The question is which thickness of a film with (0001) faces gives MgSnO3 (R-3) an electron affinity of 3.294 eV, within 0.030 eV. It is answered by calculations with PBEsol, carried out in GPAW. Calculations are available only at the following settings: 4.7, 9.4, 14.1 and 18.8 Å.

The first run, at 9.4 Å, gives 3.098 eV. That falls short of the target, but one point alone does not indicate which way to go. A second run at 14.1 Å gives 3.225 eV. That moved towards the target without reaching it, so the search goes further, to 18.8 Å, which gives 3.293 eV. That is close enough to 3.294 eV, and no further runs are made. In total three runs were needed.